This section looks for a crystal among 10 films with (100) faces whose ionisation energy is 6.829 eV, within 0.090 eV. Candidates are calculated one after another with PBEsol in GPAW. Listed below is the mean nearest-neighbour distance of the candidates, as found in earlier calculations.

```
candidate        crystal structure    film  mean nearest-neighbour distance (Å)
Al6SbAs2P3(100)                 C2  18.0 Å                                 2.41
Te2Se(100)                      C2  10.8 Å                                 2.65
BaAl2Te4(100)                 I422   8.5 Å                                 2.75
SnPb2Se3(100)               I4/mmm   4.3 Å                                 2.81
Al4GaAs5(100)                  I-4   4.5 Å                                 2.58
Al3SbAs2(100)                 Imm2   4.1 Å                                 2.44
Sr2HfTiO6(100)                I4/m  11.2 Å                                 2.05
Zn5Te4Se(100)                 Imm2   4.2 Å                                 2.48
PbClF(100)                  P4/nmm   8.1 Å                                 2.51
SiGeO4(100)                P-42_1m   4.3 Å                                 1.75
```

Earlier results for films with (100) faces show that those with a larger mean nearest-neighbour distance mostly have a lower ionisation energy. This guides the choice of candidates.

The first candidate is Al6SbAs2P3(100), and its ionisation energy comes out as 5.284 eV.

Too low. The search turns to Sr2HfTiO6(100), whose mean nearest-neighbour distance of 2.05 Å is smaller, and finds 6.239 eV.

A linear estimate from the last two results gives a mean nearest-neighbour distance of about 1.83 Å. With 1.75 Å, SiGeO4(100) is the closest of the remaining crystals, and it yields 8.680 eV.

Search result: no match. Based on the results so far and the rule that guided the search, the wanted crystal should have a mean nearest-neighbour distance between 1.75 Å and 2.05 Å, but none of the untried candidates falls in that range. The closest value came from Sr2HfTiO6(100), at 6.239 eV.